Calculations with GLLB-SC in GPAW are used to answer one question: at which biaxial strain in the (0001) plane does W2Mo2Se5S3 (P3m1) reach a minimum direct gap of 1.485 eV, within 0.020 eV? Before these calculations, each structure had been relaxed with PBE+D3(BJ). Not every setting can be computed. The runs are limited to -3, -2, -1 and 0 %.

Our first run is at 0 %. It yields 1.330 eV. The opening run, at one extreme of the settings, fell short of the target. Because of this, only settings on one side are left. We try -2 % next and obtain 1.627 eV. A linear estimate from the last two runs puts the target at about -1.0 %. The closest setting we can use is -1 %, and it gives 1.473 eV. We are now within the tolerance, and the search is complete.